Using PBEsol in the unnamed plane-wave code, the energy above the undeformed crystal of Ag2O (Pn-3m) is calculated at several values of the isotropic strain until it comes to 23 meV/atom, within 2 meV/atom. Possible runs are restricted to the settings +0.6, +1.2, +1.8, +2.4 and +3 %.

Run 1 is at +1.2 %. It gives 6 meV/atom. Current value: too low. Because the energy rises as the crystal is deformed further, the search moves toward +2.4 %. Result: 22 meV/atom. The result falls within the tolerance. No further runs are needed.